The aim here is to find the pressure at which FeC5O5 (C2/c) has a band gap of 4.76 eV to within 0.01 eV. We address this with HSE06+D3 in VASP. Runs are available at 0, 1.5, 3 and 6 GPa and at no other settings.

A first run at 6 GPa returns 4.67 eV. Because the first run was already at a limit of the range and came out too low, the remaining choices all fall on one side. 3 GPa was next in line and produced 4.74 eV. A straight line through the last two runs reaches the target at about 2.1 GPa. The nearest available setting is 1.5 GPa, which gives 4.79 eV. We could not find a setting within the tolerance of the target. The neighbouring settings 1.5 GPa and 3 GPa give results on either side of 4.76 eV, and 3 GPa is the closer one at 4.74 eV. A linear estimate between them reaches the target near 2.4 GPa.